Finding a target surface energy among films that contain magnesium

The task is to find which of 10 films that contain magnesium has a surface energy of 0.257 J/m², within 0.030 J/m². We calculate the surface energy one candidate at a time with r2SCAN in VASP 6.6.1.

For each candidate, the mean nearest-neighbour distance is known from earlier calculations and appears in the following table.

| candidate | crystal structure | film | mean nearest-neighbour distance (Å) |
|---|---|---|---|
| MgSiO3(0001) | R-3 | 4.6 Å | 1.8022 |
| MgCdSeS(11-20) | P3m1 | 6.2 Å | 2.4665 |
| MgZnSe2(110) | I-42d | 6.2 Å | 2.4261 |
| MgSnPbSe3(11-20) | P3m1 | 4.1 Å | 2.6807 |
| KMgNiIO6(11-20) | P312 | 10.4 Å | 1.9525 |
| SrMgSe2(110) | P4/mmm | 8.9 Å | 2.8062 |
| Ba2MgSO6(110) | Fm-3m | 8.2 Å | 1.9427 |
| MgZn2(001) | C2/c | 9.7 Å | 2.7309 |
| Mg3SnPb2Se6(010) | C2/m | 12.4 Å | 2.6768 |
| MgBeSe2(11-20) | P3m1 | 7.8 Å | 2.2740 |

For films that contain magnesium, earlier results link a larger mean nearest-neighbour distance to a lower surface energy in most cases, and the search follows this trend.

We start with MgSiO3(0001), which gives 1.286 J/m². Too high. The next choice is SrMgSe2(110), with a larger mean nearest-neighbour distance of 2.8062 Å, and it returns 0.267 J/m². This crystal fits the target of 0.257 J/m², and the search stops here.